**Matching a target ionisation energy within films that contain tin**

This report follows a search among 11 films that contain tin. The target is an ionisation energy of 7.300 eV within 0.100 eV, and we calculate each candidate with PBEsol in the unnamed code.

Earlier calculations provide the mean nearest-neighbour distance of each candidate, listed below.

```
candidate        crystal structure                    film  mean nearest-neighbour distance (Å)
GeSn4Te2S3(010)                R3m                   4.2 Å                                2.647
Ca2SnO4(100)                  Pbam                  14.3 Å                                2.131
ZnBeGeSnP4(100)                I-4                   8.1 Å                                2.277
BeSnP2(110)                      –  10 Å, P at the surface                                2.232
Ag2SnSeS2(100)              Cmc2_1                  18.3 Å                                2.437
SnPb3O6(11-20)                 R-3                   8.9 Å                                2.106
Ti2GeSnO8(010)                Immm                   9.8 Å                                1.898
GeSn2C(100)                 Pmn2_1                   7.8 Å                                2.266
MgSnAs2(11-20)                 R3m                   8.6 Å                                2.553
SrSnS3(010)                   Pnma                   5.8 Å                                2.523
SnO2(110)                     Pbcn                   7.3 Å                                2.005
```

Earlier results for films that contain tin show that those with a larger mean nearest-neighbour distance mostly have a lower ionisation energy, and this guides the choice.

For ZnBeGeSnP4(100), the first candidate, we get 4.979 eV. We are below the target and move to a smaller mean nearest-neighbour distance: Ti2GeSnO8(010), at 1.898 Å, yields 7.465 eV. By linear estimate from the last two results, the target lies near a mean nearest-neighbour distance of 1.923 Å. The closest remaining candidate, SnO2(110) at 2.005 Å, gives 7.344 eV. This is the crystal in question, and the search ends after three runs.